This page records a search among 10 crystals of space group Pm-3m for a volume per atom of 17.05 Å³ (tolerance 0.30 Å³). Each candidate was calculated individually with PBEsol as implemented in VASP 6.6.1. The known mean atomic masses of the candidates are as follows.

```
candidate	mean atomic mass (u)
O	16.00
Bi	208.98
Li3ClO	14.45
InGe3C	68.94
Au	196.97
Pd	106.42
Rh3GaC	78.09
V	50.94
Li3BrO	23.34
Ga3InN	67.60
```

The selection is guided by earlier results for crystals of space group Pm-3m: in these, a higher mean atomic mass mostly goes with a larger volume per atom. The first candidate is Au, whose volume per atom comes out as 19.53 Å³. The next candidate is Pd, selected for its lower mean atomic mass of 106.42 u, since the previous value was too high. Its result is 16.78 Å³. Since the value is within the tolerance, this crystal is identified as the one sought, and no further candidates need to be examined.